### The maximum zone-centre phonon frequency without LO shift across crystals of two elements: a search for a set value

The task is to find which of 14 crystals of two elements has a maximum zone-centre phonon frequency without LO shift of 600 cm⁻¹, within 100 cm⁻¹. The maximum zone-centre phonon frequency without LO shift is calculated for one candidate at a time with r2SCAN+D3(BJ) in the unnamed code. Values of volume per atom for the candidates, as obtained in earlier calculations, are collected below.

| candidate | volume per atom (Å³) |
|---|---|
| AlAs (wurtzite) | 22.6 |
| Lu2O3 (Ia-3) | 13.8 |
| MoS2 (P6_3/mmc) | 17.9 |
| YBr (P-3m1) | 30.6 |
| HfTe2 (CdI2 type) | 30.8 |
| NiSe2 (CdI2 type) | 17.9 |
| HgSe (P3_221) | 26.4 |
| YI (P-3m1) | 35.5 |
| TeO3 (R-3c) | 11.4 |
| Sn3N4 (P6_3/m) | 16.5 |
| H5C7 (P2_1) | 9.4 |
| Mg3P2 (Pn-3m) | 21.1 |
| WSe2 (Pmn2_1) | 21.2 |
| H4C5 (P2_1/c) | 9.2 |

The selection relies on a trend seen in earlier results for crystals of two elements: a larger volume per atom mostly accompanies a lower maximum zone-centre phonon frequency without LO shift.

The first candidate is Mg3P2, with a calculated maximum zone-centre phonon frequency without LO shift of 398 cm⁻¹. Since the value falls short of the target, the search moves to a smaller volume per atom and takes MoS2 (17.9 Å³). Its result is 476 cm⁻¹. The last two results, taken on a straight line, reach the target at a volume per atom of approximately 12.8 Å³. The candidate closest to this value is Lu2O3 (13.8 Å³), for which the result is 621 cm⁻¹. This lies within the tolerance, which identifies this crystal as the one sought.